Among 13 crystals that contain zirconium, one is sought whose maximum zone-centre phonon frequency without LO shift is 734.30 cm⁻¹ within 20.00 cm⁻¹. Calculations with MACE-MPA-0 in MACE are run on one candidate after another. Here is the mean nearest-neighbour distance of each candidate, from earlier calculations.

<table>
<tr><th>candidate</th><th>structure</th><th>mean nearest-neighbour distance (Å)</th></tr>
<tr><td>ZrHfSiGe</td><td>Pm</td><td>2.624</td></tr>
<tr><td>ZrCdN2</td><td>R-3m</td><td>2.314</td></tr>
<tr><td>ZrHfTa2O8</td><td>Pm</td><td>2.061</td></tr>
<tr><td>SrZrAl2O6</td><td>P-3m1</td><td>1.934</td></tr>
<tr><td>ZrGeO4</td><td>Pmmm</td><td>1.988</td></tr>
<tr><td>ZrHfO4</td><td>P4/mmm</td><td>2.208</td></tr>
<tr><td>ZrTi2Pb3S9</td><td>P-3m1</td><td>2.505</td></tr>
<tr><td>ZrHf2Pb3O9</td><td>Pm</td><td>2.132</td></tr>
<tr><td>Zr3Hf2O10</td><td>C2/m</td><td>2.207</td></tr>
<tr><td>Zr2TiMoSi4</td><td>Pm</td><td>2.524</td></tr>
<tr><td>ZrIn3N4</td><td>Pm-3m</td><td>2.360</td></tr>
<tr><td>CaZr2PbO6</td><td>Pmm2</td><td>2.125</td></tr>
<tr><td>Zr2CN</td><td>P4/mmm</td><td>2.320</td></tr>
</table>

The choice is guided by earlier results for crystals that contain zirconium. There, crystals with a larger mean nearest-neighbour distance mostly had a lower maximum zone-centre phonon frequency without LO shift. Candidate one is SrZrAl2O6, which gives 914.71 cm⁻¹. The last result sits above the target. Next comes ZrHf2Pb3O9, with its larger mean nearest-neighbour distance of 2.132 Å, and it gives 731.64 cm⁻¹. This is the crystal we were looking for, so the search stops here.